I looked for a crystal among 10 crystals of three elements whose maximum zone-centre phonon frequency without LO shift is 727.68 cm⁻¹ to within 10.00 cm⁻¹, computing one at a time with PBE in SIESTA.

Each candidate's volume per atom, from earlier calculations:

```
candidate          volume per atom (Å³)
HfTiN2 (P4/mmm)                  10.847
CaZn2Ag (Heusler)                18.927
LaScO3 (P3m1)                    14.219
TlO4F (F-43m)                    17.036
In4As3P (I-42m)                  29.230
Ba2HgO3 (C2/c)                   20.105
RhIrO4 (Cmmm)                    10.772
CdHgS2 (R3m)                     26.862
Sc2GeSe4 (I-4m2)                 24.232
Al2NiCu (P4/mmm)                 12.595
```

Among crystals of three elements, those with a larger volume per atom have mostly had a lower maximum zone-centre phonon frequency without LO shift in earlier results. That guides which candidate to try.

1. The first candidate is HfTiN2, with a maximum zone-centre phonon frequency without LO shift of 543.13 cm⁻¹.
2. Too low. A smaller volume per atom should help, so the next candidate is RhIrO4, with a volume per atom of 10.772 Å³. It gives 727.16 cm⁻¹.

That is the one, so no further candidates need to be checked.